Problem: which of 8 crystals that contain antimony has a Debye temperature of 409.1 K within 10.0 K? The Debye temperature is calculated one candidate at a time with PET-OMat-S in UPET. The mean nearest-neighbour distance of each candidate is known from earlier calculations and is listed below.

| candidate | mean nearest-neighbour distance (Å) |
|---|---|
| Cs3SbAsI9 (P3m1) | 3.186 |
| In4SbAs2P (R3m) | 2.670 |
| In4SbAsP2 (I-42m) | 2.644 |
| Al3BSbP3 (P3m1) | 2.319 |
| CdFeCoSb2P6O24 (R3) | 1.614 |
| AlGa5Sb3As2P (Pm) | 2.512 |
| Pd7Sb (Fm-3m) | 2.822 |
| Sr2VSbO6 (P4/mmm) | 2.156 |

For crystals that contain antimony, earlier results indicate that the Debye temperature is mostly lower where the mean nearest-neighbour distance is larger. The search uses this as a guide.

The first run, on In4SbAs2P, yields 220.7 K. The result falls short of the target. The next candidate has a smaller mean nearest-neighbour distance: Sr2VSbO6 (2.156 Å), giving 543.9 K. A linear estimate gives about 2.370 Å for the mean nearest-neighbour distance required. Among the candidates not yet calculated, Al3BSbP3 is closest at 2.319 Å. Its result is 406.5 K. With this result the crystal matches the target of 409.1 K within the tolerance, and the search stops.